Screening crystals that contain gallium by effective hole mass

There are 9 crystals that contain gallium to choose from. We want one whose effective hole mass is 0.23 mₑ, within 0.01 mₑ, and we calculate one candidate at a time with rSCAN in GPAW 26.7.0. Before these calculations, each structure had been relaxed with r2SCAN+D3(BJ).

Earlier calculations give the band gap of each candidate. The table below lists these values.

| candidate | band gap (eV) |
|---|---|
| Ga2TeSe (P-6m2) | 0.47 |
| GaInSeS (R3m) | 1.28 |
| AlGaIn2Te4 (P3m1) | 0.82 |
| GaTe (R3m) | 0.62 |
| Ga3SbTe4Se2 (Pm) | 0.54 |
| Ga2TeSe (P6_3mc) | 0.88 |
| Ga8Te3Se3S2 (Pm) | 1.06 |
| GaInTe2 (P-6m2) | 0.61 |
| Ga2TeSe (R3m) | 0.88 |

We can make use of earlier results for crystals that contain gallium. In those, the band gap and the effective hole mass mostly rise together, so a larger band gap points to a larger effective hole mass. We start the search with AlGaIn2Te4 and obtain 0.28 mₑ. That is too high, so next we pick a crystal with a smaller band gap: GaInTe2, at 0.61 eV. It gives 0.23 mₑ. That is close enough to 0.23 mₑ, and the search ends with this crystal.